## Tuning the mean nearest-neighbour distance of VMn2BiO7 (Cm) through the biaxial strain in the (001) plane

Which biaxial strain in the (001) plane gives VMn2BiO7 (Cm) a mean nearest-neighbour distance of 1.8902 Å? We accept any result within 0.0010 Å. To find out, we run MACE-MPA-0 calculations in MACE. Keep in mind that only a few settings are available. They are -2, -1, 0, +1 and +2 %.

Our starting point is +2 %. There the calculation gives 1.9108 Å. The current value is too high. Here the physics helps, since stretching a crystal usually moves its atoms apart. The next setting is therefore +1 %. It gives 1.9056 Å. Let us use a straight line through the last two results. It suggests about −2.0 %. The closest setting we can run is −2 %. The result there is 1.8899 Å. This value lies within the tolerance. The search ends after three runs.

The table below lists every run described above, in the order in which it was made.

```
strain (%)	mean nearest-neighbour distance (Å)
2	1.9108
1	1.9056
-2	1.8899
```